The task is to pick, from 13 crystals of space group C2/m, a crystal whose maximum zone-centre phonon frequency without LO shift is 413.29 cm⁻¹, give or take 20.00 cm⁻¹. Each candidate is calculated in turn with CHGNet 0.3.0, using the chgnet package.

The following table gives one value per candidate: its volume per atom, as found in earlier calculations.

| candidate | volume per atom (Å³) |
|---|---|
| Na2CoSnO4 | 11.845 |
| Li2TiCoO4 | 9.364 |
| Si | 21.510 |
| Ge | 24.846 |
| Ti2TaNbO8 | 11.489 |
| Na2CrFeF6 | 12.444 |
| WAs2 | 17.465 |
| Na2FeCoF6 | 12.226 |
| Ti2NbVO8 | 11.155 |
| HfV3O8 | 10.866 |
| HfTi2NbO8 | 11.633 |
| Ta2CoO6 | 12.643 |
| ZrTi2NbO8 | 11.779 |

When we choose among the candidates, a pattern from earlier results helps. In crystals of space group C2/m, those with a larger volume per atom mostly have a lower maximum zone-centre phonon frequency without LO shift. We begin the search with WAs2. The result is 215.17 cm⁻¹. Too low, so next comes Na2CrFeF6 with a smaller volume per atom of 12.444 Å³, giving 391.58 cm⁻¹. Joining the last two results with a straight line points to a volume per atom near 11.826 Å³. We choose Na2CoSnO4, whose volume per atom of 11.845 Å³ is closest, and get 502.61 cm⁻¹. To bring the value down, a crystal with a larger volume per atom is needed. Na2FeCoF6, with a volume per atom of 12.226 Å³, gives 396.95 cm⁻¹. That is within the tolerance, which means we have found the crystal we wanted.